In this exercise, the formation energy of 8 crystals that contain zinc is calculated one at a time with r2SCAN in VASP 6.6.1 until one comes within 0.05 eV/atom of −0.89 eV/atom.

The table below lists the volume per atom of every candidate, taken from earlier calculations.

\begin{tabular}{lrr}
\hline
candidate & structure & volume per atom (Å³) \\
\hline
Mg3Zn5Te8 & Pm & 30.43 \\
HfZn3SnO7 & I4mm & 12.71 \\
Zn4AlInO7 & P6\_3/mmc & 11.55 \\
ZnPb2Te2Se & P3m1 & 31.29 \\
ZnSnO3 & Amm2 & 16.67 \\
Zn4Se3S & Cc & 21.89 \\
Zn2GeSnAs4 & Aem2 & 24.04 \\
ZnSnO2 & C2/m & 13.38 \\
\hline
\end{tabular}

For crystals that contain zinc, the volume per atom and the formation energy mostly rise together in earlier results, with a larger volume per atom going with a higher formation energy. The choice below follows this.

The first candidate is HfZn3SnO7, with a formation energy of −1.69 eV/atom. With the value below the target, Zn4Se3S is chosen for its larger volume per atom of 21.89 Å³. It yields −0.87 eV/atom. Here the search ends, since this is the crystal we wanted.